**Finding the strain along [001] under uniaxial stress at which Cd6TeSe3S2 (Pm) has a desired minimum direct gap**

Using VASP 6.6.1 with r2SCAN, we searched for the strain along [001] under uniaxial stress that brought the minimum direct gap of Cd6TeSe3S2 (Pm) to 0.863 eV, within a tolerance of 0.006 eV. Only the settings -1.6, -0.8, 0, +0.8 and +1.6 % were available for the calculations.

The starting point was 0 %, with a result of 0.809 eV. The first value was too low. To find the direction of change, a run at +1.6 % was added, yielding 0.745 eV. A linear estimate based on the last two runs gave about −1.35 %, and the next calculation was made at the nearest setting, −1.6 %. It gave 0.864 eV. This met the target of 0.863 eV within the tolerance, completing the search after three runs.